Goal: a minimum direct gap of 3.862 eV, with a tolerance of 0.100 eV. Candidates: 10 crystals that contain bromine. Method: PBEsol in Quantum ESPRESSO, one crystal per run. Candidates and their formation energy, from earlier calculations:

```
candidate           formation energy (eV/atom)
RbBr (zinc blende)                       -1.76
KBa2BrO6 (Fm-3m)                         -1.45
RbBrF6 (R-3)                             -1.59
KBrF6 (R-3)                              -1.58
InSnBr3 (Pnma)                           -0.83
Li4BrCl3 (C2/m)                          -1.83
Li6Br3N (Fm-3m)                          -1.14
NaBrF6 (R-3)                             -1.48
LiBr (rock salt)                         -1.68
CsBr (CsCl type)                         -1.91
```

The choice rests on earlier results for crystals that contain bromine. There, the minimum direct gap is mostly smaller where the formation energy is higher.

Starting with RbBrF6 gives 4.035 eV. Too high. A crystal with a higher formation energy comes next: KBrF6, at -1.58 eV/atom. It gives 3.917 eV. That matches 3.862 eV within the tolerance, so this is the crystal.